## Finding the share of Sb replaced by P that gives In4Sb3As (P-43m) the wanted longitudinal speed of sound

At what share of Sb replaced by P does In4Sb3As (P-43m) reach a longitudinal speed of sound of 4.44 km/s, within 0.05 km/s? To find out, I run calculations with PET-OMat-S in UPET 0.3.1. The setup allows runs at 0, 33.3, 66.7 and 100 %, with no settings in between or beyond these.

First run: at 33.3 %, the value is 3.71 km/s. This is below the target. To see how the value responds, I run at 0 % as well and get 3.39 km/s.

The last step went the wrong way, so the next run is at 66.7 %, on the other side. It gives 4.07 km/s. Closer, but not there yet. I continue to 100 % and get 4.45 km/s. The target of 4.44 km/s is now met within the tolerance, so the search ends after four runs.

The table below lists all runs described above, in the order in which they were made.

```
share replaced (%),longitudinal speed of sound (km/s)
33.3,3.71
0,3.39
66.7,4.07
100,4.45
```